We determine at what strain along [11-20] under uniaxial stress the density of CoCu2Pt2 (R3m) comes to 14.329 g/cm³ within a tolerance of 0.020 g/cm³. The calculations are carried out with PET-OMat-S in UPET. The setup permits computations at -3, -1.5, 0, +1.5 and +3 %, and no further settings are included in the series.

A first calculation at +3 % gives a value of 14.084 g/cm³.

As the current result is too low and stretching a crystal usually lowers its density, the search continues on the side this indicates, with 0 %. That run gives 14.240 g/cm³.

Drawing a straight line through the two most recent results, we estimate that the target is reached near -1.7 %. We therefore run at -1.5 %, the closest available setting, and obtain 14.328 g/cm³.

With this value inside the tolerance, the search is complete after three runs.

For reference, all runs are summarized below in the order in which they were made.

```
strain (%)  density (g/cm³)
3                    14.084
0                    14.240
-1.5                 14.328
```